At which biaxial strain in the (001) plane does the volume per atom of BaFeCoAs2 (I-4m2) equal 18.944 Å³, within 0.030 Å³? Calculations with PBEsol in VASP 6.6.1 settle it. The search is limited to -2, -1, 0, +1 and +2 %. Runs cannot be made at any other setting.

A first calculation at +1 % gives 19.108 Å³.
So far the result is too high. Since stretching a crystal usually gives it more volume, the search moves to −1 %. That run gives 18.770 Å³.
The last two runs suggest, on a straight line, a setting of about 0.0 %. The nearest available one is 0 %. At 0 %, the value is 18.939 Å³.
The target is met. The search ends here, after three runs.

The following table gathers every run from the text. Each appears in the order it was made.

```
strain (%)  volume per atom (Å³)
1                         19.108
−1                        18.770
0                         18.939
```